Our target is a mean nearest-neighbour distance of 1.8573 Å, within 0.0300 Å, among 11 crystals that contain iron. Candidates are calculated one at a time with PBEsol in the unnamed plane-wave code.

The mean atomic mass of each candidate is already available, as the following table shows.

```
candidate            mean atomic mass (u)
Fe2O3 (R-3c)                           32
LaTbFe2Co2 (Imm2)                      88
FeNi6Pt (Cmmm)                         75
Fe6CuPt (P4/mmm)                       74
Fe5Co2Ni3 (P2/m)                       57
La2Fe3Ru3Si4 (P2/m)                    72
FeCo3B4 (Pm)                           34
Fe2NiIr (P4/mmm)                       91
Fe2Ni (Immm)                           57
FeCu2GeSe4 (I-42m)                     71
LaTbFe4 (F-43m)                        87
```

Among crystals that contain iron, a higher mean atomic mass has mostly gone together with a larger mean nearest-neighbour distance in earlier results. This trend guides which candidate we try next.

The search starts with LaTbFe4, which gives 2.6736 Å.

The result exceeds the target, which points to a lower mean atomic mass. We therefore take FeCo3B4 (34 u) and obtain 1.9574 Å.

To bring the result down, we pick a crystal with a lower mean atomic mass, namely Fe2O3 (32 u), and obtain 1.8675 Å.

That result lies within the tolerance, which makes this crystal the one sought. The search took three runs in total.